Among 11 antimony-doped crystals we look for a crystal whose substitution energy is 1.218 eV to within 0.200 eV. Each candidate is calculated separately with r2SCAN, using VASP.

For each candidate, the table lists the change in volume per atom obtained in earlier calculations.

```
candidate   crystal structure                      defect  change in volume (%)
TaNbMo4P6                  Cm  Sb-doped, cell of 24 atoms                  2.95
ZrSiO4               I4_1/amd  Sb-doped, cell of 36 atoms                  4.28
MgHfIn2O6               P-3m1  Sb-doped, cell of 40 atoms                  2.14
SrAlSi                  P-6m2  Sb-doped, cell of 24 atoms                  1.73
HfNiSn           half-Heusler  Sb-doped, cell of 24 atoms                 -0.13
CdAs2                  I4_122  Sb-doped, cell of 24 atoms                  1.52
TiSi4C5                   R3m  Sb-doped, cell of 40 atoms                  2.38
Bi2TeO2                I4/mmm  Sb-doped, cell of 25 atoms                  0.75
Mo3Ge                   Pm-3n  Sb-doped, cell of 32 atoms                  1.25
LaRuSi                 P4/nmm  Sb-doped, cell of 24 atoms                  1.92
SiGe3Sn2N8                 Pm  Sb-doped, cell of 28 atoms                 -0.92
```

Among antimony-doped crystals, earlier results show a common trend: the larger the change in volume per atom, the higher the substitution energy, in most cases. This trend directs the search.

The calculation for Sb-doped TiSi4C5, the first candidate, gives a substitution energy of 3.544 eV.

This is too high, so a crystal with a smaller change in volume per atom is taken next: Sb-doped Mo3Ge, with 1.25 %. It gives 1.126 eV.

This matches the target of 1.218 eV within the tolerance. The crystal sought has been found.